Finding the number of layers at which As2Se3 (C2/m) has a given minimum direct gap

Exercise: at which number of layers does the minimum direct gap of As2Se3 (C2/m) reach 0.73 eV, within 0.01 eV? We answer this with calculations using PBE+D3(BJ) in GPAW. The allowed settings are 1, 2, 3 and 4 layers. We cannot run a calculation at any other setting.

We start at 2 layers. The result is 0.79 eV. This is too high. One run does not show which way to go. So a second run is made at 4 layers. It gives 0.71 eV. The target lies between the results at 2 layers and 4 layers. So the next run is at 3 layers, between the two. It gives 0.74 eV. The target of 0.73 eV is reached within the tolerance. The search ends after three runs.